**Selection of crystals of space group R-3 by minimum direct gap**

The task is to identify which of 10 crystals of space group R-3 has a minimum direct gap of 2.7 eV, within 0.2 eV. The minimum direct gap is calculated for one candidate at a time with PBE+U in GPAW 26.7.0. The calculations were performed on structures that had been relaxed beforehand with PBEsol. The mean atomic masses of the candidates are known beforehand and are tabulated below.

```
candidate	mean atomic mass (u)
Li2TaVO6	34
LiVF3	23
Li8HfO6	22
Li8PbO6	24
Li2TaAsO6	37
MnCoO3	32
Cu2PtWO6	60
Li2TaSbO6	41
LiTaF3	49
Li2TaNbO6	38
```

Previous results for crystals of space group R-3 suggest that a higher mean atomic mass is mostly accompanied by a smaller minimum direct gap. The next candidate is chosen on this basis.

The initial candidate is Li2TaVO6, which gives 1.9 eV.

The result lies below the target, so MnCoO3 is taken next because of its lower mean atomic mass of 32 u. It gives 1.1 eV.

The value for MnCoO3 departs from the target in the direction opposite to that expected. Factors other than the mean atomic mass are therefore involved. The search is continued. With the result too low, a candidate with a lower mean atomic mass is selected, namely Li8HfO6 at 22 u. It yields 5.8 eV.

Since the result exceeds the target, the next candidate should have a higher mean atomic mass. This is Li8PbO6 (24 u), which gives 2.8 eV.

This is the crystal that was sought, and the search ends.